We search 10 crystals that contain tungsten for a mean nearest-neighbour distance of 2.4554 Å, allowing 0.0050 Å either way. One candidate at a time, the mean nearest-neighbour distance is calculated with r2SCAN+D3(BJ) in VASP.

The following table gives the known mean atomic mass for every candidate.

```
candidate          mean atomic mass (u)
TaNbW2Se3S5 (Pm)                     87
W2Mo2Te3Se4S (Pm)                   108
WSe3 (P6/mmm)                       105
TaWTe2S2 (Cm)                       114
Nb2WS6 (P-6m2)                       62
W2TeSe3 (P3m1)                      122
W3SeS5 (Cm)                          88
W3MoS8 (Imm2)                        75
VW3Se8 (Imm2)                       103
W2Se3S (P2_1/m)                     106
```

When choosing among crystals that contain tungsten, it helps that a higher mean atomic mass has mostly gone with a larger mean nearest-neighbour distance in earlier results for such crystals. We let this guide the search. Our first calculation is for VW3Se8, with a result of 2.5097 Å. The result is above the target. We therefore move to a lower mean atomic mass and try TaNbW2Se3S5 (87 u), which gives 2.4598 Å. This is the crystal we were looking for.